We are looking for a crystal among 10 crystals that contain bismuth whose minimum direct gap is 0.73 eV, to within 0.05 eV. Each candidate is calculated with PBE in CP2K, one after the other. Before these calculations, the structures had already been relaxed with PBE+D3(BJ). For each candidate we already know the mean atomic mass, as shown below.

| candidate | structure | mean atomic mass (u) |
|---|---|---|
| YBiTe3 | R3m | 136.14 |
| Bi2TeSeO | R3m | 128.11 |
| Bi2Se2O | P4/nmm | 118.38 |
| TaBiF8 | Cmmm | 54.19 |
| NbBiC2 | R3m | 81.48 |
| Bi3Sb3Te4Se2 | P3m1 | 138.38 |
| Bi2S2O | P4/nmm | 99.62 |
| Nb2BiSbCl16 | C2 | 54.19 |
| Bi2Te2O | P4/nmm | 137.83 |
| BiSb3Te4Se2 | Pm | 124.26 |

A useful guide comes from earlier results for crystals that contain bismuth: where the mean atomic mass is higher, the minimum direct gap is mostly smaller.

The first candidate is Bi2S2O, and its minimum direct gap comes out as 0.87 eV. Too high. We therefore moved to a higher mean atomic mass and took Bi2Se2O, with 118.38 u. It yields 0.75 eV. Bi2Se2O meets the target with 0.75 eV, after two runs.